## Searching crystals of three elements for a target volume per atom

Calculations with VASP 6.6.1 at the r2SCAN level are applied to 12 crystals of three elements, one at a time, to find a crystal whose volume per atom is 11.2 Å³ within 0.6 Å³. For all candidates the mean atomic mass is available in advance, as the following table shows.

| candidate | mean atomic mass (u) |
|---|---|
| AlSi3C (R-3m) | 24.6 |
| FePbO3 (cubic perovskite) | 62.2 |
| ZnGeP2 (I-42d) | 50.0 |
| Sc4ZrF2 (P-3m1) | 44.1 |
| KTaO3 (R-3m) | 53.6 |
| TlAgS2 (P-4m2) | 94.1 |
| Ga3AlAs4 (Amm2) | 67.0 |
| AuPd2Sn2 (P3m1) | 129.4 |
| TiCO3 (R-3c) | 21.6 |
| CaSn3Se4 (Pm-3m) | 89.0 |
| BeHg3Te4 (I-42m) | 140.1 |
| Al3InN4 (Pmm2) | 31.5 |

For crystals of three elements, earlier results show that the mean atomic mass and the volume per atom mostly rise together, with a higher mean atomic mass usually coinciding with a larger volume per atom, and the search made use of this.

Calculated first, TlAgS2 has a volume per atom of 25.6 Å³. Because the last value is too high, TiCO3 is chosen next for its lower mean atomic mass of 21.6 u, yielding 9.3 Å³. A straight line through the last two results puts the target at a mean atomic mass of about 30.1 u. Of the remaining candidates, Al3InN4 comes nearest with 31.5 u, and it gives 11.5 Å³. This value matches the target of 11.2 Å³ within the tolerance, so this crystal is the one sought.